### Finding the biaxial strain in the (001) plane that gives Ga2AsP (P-4m2) a target minimum direct gap

For Ga2AsP (P-4m2), the minimum direct gap should come to 1.435 eV, within 0.007 eV. Calculations with r2SCAN+rVV10 in VASP determine the biaxial strain in the (001) plane needed. Calculations are available only at the following settings: -0.5, 0, +0.5 and +1 %.

Starting at 0 %, the run gives 1.563 eV. This is too high, and one run does not show which way to go. A second run at +0.5 % gives 1.515 eV. The last two runs, joined by a straight line, point to about +1.33 %. The run at +1 %, the nearest setting, gives 1.437 eV. This lies within the tolerance of the target, so the search ends after three runs.

Each run mentioned so far appears in the table below, listed in the order of calculation.

```
strain (%)	minimum direct gap (eV)
0	1.563
0.5	1.515
1	1.437
```